## Finding the biaxial strain in the (001) plane that gives HfSn3O8 (Cmmm) a chosen minimum direct gap

The question is which biaxial strain in the (001) plane brings the minimum direct gap of HfSn3O8 (Cmmm) to 1.662 eV, within 0.007 eV. Runs with PBEsol in GPAW 26.7.0 are used to find it. The structures were not relaxed at the level used here. They were relaxed beforehand with PBE. The calculations are available only at the following settings: -1.5, -1, -0.5 and 0 %.

The initial setting is 0 %. It gives 1.563 eV. The first run was made at an extreme setting. Its result was too low. This left only the settings on one side as candidates. The next choice was -0.5 %, which gave 1.611 eV.

A linear estimate puts the target at roughly -1.03 %. The nearest setting, -1 %, gives 1.659 eV. The target was 1.662 eV, and this result lies within the tolerance. The search therefore ends.